### Selecting one of the films with (11-20) faces by its ionisation energy

The aim is to find, among 13 films with (11-20) faces, one with an ionisation energy of 6.47 eV ± 0.08 eV. Candidates are calculated one by one with PBEsol in the unnamed code.

For each candidate, the band gap from earlier calculations is shown in the table.

| candidate | crystal structure | film | band gap (eV) |
|---|---|---|---|
| In2SbAs(11-20) | R3m | 11.1 Å | 0.4 |
| Al2GaAs2P(11-20) | P3m1 | 5.9 Å | 0.3 |
| ZrZnN2(11-20) | P3m1 | 9.8 Å | 2.2 |
| RbSrCO3F(11-20) | P-6m2 | 10.5 Å | 3.8 |
| KBrO3(11-20) | R3m | 11.8 Å | 4.0 |
| KClO3(11-20) | R3m | 11.4 Å | 5.3 |
| Cd3SeS2(11-20) | P-3m1 | 7.7 Å | 0.2 |
| MgZn4SeS4(11-20) | R3m | 7.7 Å | 2.4 |
| CdPb3Te4(11-20) | R-3m | 6.7 Å | 0.3 |
| GaIn3AsN3(11-20) | P3m1 | 3.6 Å | 1.4 |
| MgO(11-20) | P6_3/mmc | 10.5 Å | 3.1 |
| Si2GeC(11-20) | R3m | 3.4 Å | 0.7 |
| SrCaCu2P2(11-20) | P-3m1 | 8.0 Å | 0.7 |

Earlier data on films with (11-20) faces show a trend. A larger band gap mostly comes with a higher ionisation energy.

We start with MgZn4SeS4(11-20), which gives 5.98 eV.

The result falls short of the target. We move to MgO(11-20), with a larger band gap of 3.1 eV, and get 5.29 eV.

MgO(11-20) did not follow the expected trend. Its result moved away from the target, so the band gap does not explain everything. The search continues. To bring the value up, a crystal with a larger band gap is chosen. This is KClO3(11-20) (5.3 eV), which gives 6.49 eV.

This crystal is the one that was looked for.